This entry searches 9 crystals that contain aluminium for a density of 4.71 g/cm³ within 0.20 g/cm³, calculating one candidate at a time by LAK in VASP 6.6.1.

Known beforehand is the mean atomic mass of each candidate. It is listed here.

| candidate | structure | mean atomic mass (u) |
|---|---|---|
| Sr2AlBiO6 | Fm-3m | 50.72 |
| AlPt2Ir2As | P4mm | 146.08 |
| Hf5Al2C3 | R-3m | 98.24 |
| BaZrAl2O6 | P4/mmm | 37.85 |
| Al5Sb4As | Cm | 69.69 |
| VAlMo | I4mm | 57.96 |
| AlP | WC type | 28.98 |
| La2AlBiO6 | P4/mmm | 60.98 |
| HfAlNi | P-62m | 88.06 |

Earlier results for crystals that contain aluminium show that those with a higher mean atomic mass mostly have a higher density, and I use this to guide the choice.

1. The first candidate is AlP, and its density comes out as 2.90 g/cm³.
2. To bring the value up I take Sr2AlBiO6, whose mean atomic mass of 50.72 u is higher. It yields 6.57 g/cm³.
3. Drawing a straight line through the two latest results, I expect the target at a mean atomic mass of roughly 39.70 u. Among those left, BaZrAl2O6, at 37.85 u, is nearest, and I obtain 5.87 g/cm³.

After three runs, I have not found a suitable crystal. The results and the search rule place the mean atomic mass of the wanted crystal between 28.98 u and 37.85 u, and no candidate left untried lies in that interval. The nearest value I obtained was 5.87 g/cm³, for BaZrAl2O6.